The task is to find which of 15 crystals that contain indium has a band gap of 0.745 eV, within 0.080 eV. Single-candidate runs with PBE in CP2K are used. The calculations used structures previously relaxed with PBEsol. The mean atomic mass of each candidate is already known:

\begin{tabular}{lr}
\hline
candidate & mean atomic mass (u) \\
\hline
LiInAgPd (F-43m) & 84.01 \\
Ga4In3P7 (R3m) & 60.01 \\
ScInO3 (R3c) & 41.55 \\
InFeCuMo (P4mm) & 82.54 \\
AlGaIn2Se6 (P-6m2) & 80.02 \\
InNiCuSn (F-43m) & 88.94 \\
Sc2InNi2 (P4/mbm) & 64.42 \\
ScInCu2O4 (P312) & 43.86 \\
In6WO12 (R-3) & 56.04 \\
Y3Sc2InN6 (P3m1) & 46.29 \\
AlInCu2O4 (P2/m) & 41.61 \\
Al3InN4 (P3m1) & 31.47 \\
In4Ni7Au (P-6m2) & 88.93 \\
Al2InP3 (Imm2) & 43.62 \\
ZnInCdPt (P4mm) & 121.92 \\
\hline
\end{tabular}

The selection uses a trend seen in earlier results for crystals that contain indium: a higher mean atomic mass mostly comes with a smaller band gap.

In6WO12 is taken first. Result: 2.072 eV. Above target, so the next choice is InNiCuSn, with a higher mean atomic mass of 88.94 u. It yields 0.000 eV. The straight line through the two latest results reaches the target near a mean atomic mass of 77.11 u. The nearest candidate left is AlGaIn2Se6, at 80.02 u, which gives 0.000 eV. Since the result falls short of the target, the search turns to Ga4In3P7, whose mean atomic mass is lower, at 60.01 u. Its result is 0.781 eV. This crystal satisfies the tolerance for the target value 0.745 eV, which ends the search after four runs.